### Lattice parameter c of HfTiSiSnO8 (I-4m2) as a function of pressure

The target is a lattice parameter c of 6.3892 Å for HfTiSiSnO8 (I-4m2), with a tolerance of 0.0070 Å. The setting varied is pressure, and each point is calculated with r2SCAN in the unnamed code. The accessible settings are limited to 0, 4, 8, 12 and 16 GPa.

The first run, at 0 GPa, gives 6.4654 Å. Because pressure usually shortens the lattice parameters, a value that is too high points to 8 GPa as the next setting. That run gives 6.3923 Å. The tolerance is met, and the search concludes.